Runs at different values of the pressure were performed with r2SCAN+rVV10 in VASP in order to bring the density of SiPbTeC (R3m) to 6.1 g/cm³, within 0.1 g/cm³. The set of settings for which runs are possible is limited to 0, 1, 2 and 3 GPa.

Starting at 0 GPa, the calculation yields 5.8 g/cm³. The last value was found to be too low. This points to the side of 2 GPa, because pressure raises the density, and a value of 6.3 g/cm³ was obtained with that setting.

Assuming a linear dependence between the last two points, the target would be reached at about 1.2 GPa. At 1 GPa, the nearest setting available, 6.1 g/cm³ is obtained. Since the deviation from 6.1 g/cm³ is within the tolerance, this setting was accepted and the search was terminated after three runs.